Which of 12 crystals that contain yttrium has a bulk modulus of 69 GPa, within 5 GPa? To find out, the bulk modulus is calculated with MACE-MPA-0 in MACE 0.3.16 for one candidate at a time. The following table gives the volume per atom for each candidate. All values come from earlier calculations.

\begin{tabular}{lr}
\hline
candidate & volume per atom (Å³) \\
\hline
YSc2BiO6 (P-6m2) & 14.37 \\
Y4CdAgHg2 (R-3m) & 25.58 \\
LaYAl2O6 (Imm2) & 10.84 \\
YNbMn2O6 (Cc) & 14.21 \\
Y2GaInO6 (R3) & 13.20 \\
YScAl2O6 (Fm-3m) & 9.91 \\
YScGaN3 (P3m1) & 11.89 \\
YBi2ClO4 (P4/mmm) & 17.36 \\
Y2Mn2AlSb (Amm2) & 21.46 \\
YTaO4 (P2\_1) & 12.30 \\
Cs2Y2Hg2Se5S (Amm2) & 32.31 \\
YMn6SiGe2Sn3 (P-6m2) & 16.19 \\
\hline
\end{tabular}

The search is guided by a trend seen in earlier results for crystals that contain yttrium, namely that those with a larger volume per atom mostly have a lower bulk modulus.

The search opens with YMn6SiGe2Sn3, which gives 97 GPa. To bring the value down, the next candidate is Y2Mn2AlSb, with a larger volume per atom, namely 21.46 Å³. Its result is 53 GPa. The linear estimate from the last two results is a volume per atom of about 19.54 Å³. Among the remaining crystals, YBi2ClO4, with 17.36 Å³, is nearest, and its value is 67 GPa. With this value inside the tolerance, the search is complete after three runs, and this crystal is the one sought.